Finding the uniaxial strain along z that gives PbSe (rock salt) a target band gap

I wanted to find the uniaxial strain along z at which the band gap of PbSe (rock salt) reaches 0.06 eV, within 0.01 eV, using PBEsol calculations in the unnamed code. Calculations can be carried out at -3, -2.5, -2, -1.5, -1, 0, +0.5, +1.5, +2, +2.5 and +3 % and at no other setting.

Starting point: 0 %, result 0.17 eV. The value is above the target. To find the direction, I tried +3 %, which gave 0.24 eV. From a straight line through the last two runs I expected the target near -4.71 %. The run at -3 %, the nearest setting, gave 0.00 eV.

The linear estimate from the two latest runs is -1.50 %. Taking the nearest setting, -1.5 %, I obtained 0.11 eV. A straight line through the last two runs reaches the target at about -2.18 %. The nearest available setting is -2 %, which gave 0.08 eV. The linear estimate from the two latest runs is -2.33 %. Taking the nearest setting, -2.5 %, I obtained 0.06 eV. The result lies within the tolerance of the target, so no further runs are needed.